Screening crystals that contain oxygen by elastic constant C44

Among 13 crystals that contain oxygen, one with an elastic constant C44 of 44.4 GPa to within 5.0 GPa is sought. Each candidate in turn is calculated with r2SCAN+rVV10 in the unnamed plane-wave code. From earlier calculations, the formation energies of the candidates are as follows.

| candidate | structure | formation energy (eV/atom) |
|---|---|---|
| Ba2TiPbO6 | Fm-3m | -2.7419 |
| Sr2HfGeO6 | Fm-3m | -3.1572 |
| LaBiI2O2 | P4mm | -2.2154 |
| BaSnO2 | P4mm | -2.1408 |
| La2Zr2O7 | Fd-3m | -3.8572 |
| Mg3ZnO4 | R-3m | -2.6650 |
| MgSiO3 | R3c | -2.9215 |
| YAlO3 | cubic perovskite | -3.6010 |
| Pb3BPO3 | P6_3/mmc | -1.2373 |
| Be3CdO4 | I-42m | -2.3546 |
| SrBi2O6 | P-31m | -1.5479 |
| CaBe3O4 | I-42m | -2.7767 |
| Mg3SnO | Pm-3m | -1.1719 |

Since earlier results for crystals that contain oxygen mostly pair a higher formation energy with a lower elastic constant C44, the candidates are chosen accordingly. First, YAlO3 is calculated. Its elastic constant C44 comes out as 167.2 GPa. Since the value is too high, SrBi2O6 is chosen next for its higher formation energy of -1.5479 eV/atom. It yields 39.6 GPa. It is thus the crystal that was looked for.